This entry records a search over share of P replaced by Sb for Al5AsP4 (I-4). The target is a maximum zone-centre vibration frequency of 383.4 cm⁻¹, within 5.0 cm⁻¹, and each run is a MACE-MPA-0 calculation in MACE. The available runs cover 25, 50, 75 and 100 % and nothing in between.

The first run, at 25 %, gives 397.3 cm⁻¹.

My first run used a setting at one end of the available range, and the value came out too high. That left only the settings on one side. I ran 50 % next, and it gave 384.9 cm⁻¹. This result meets the target within the tolerance, and two runs were enough.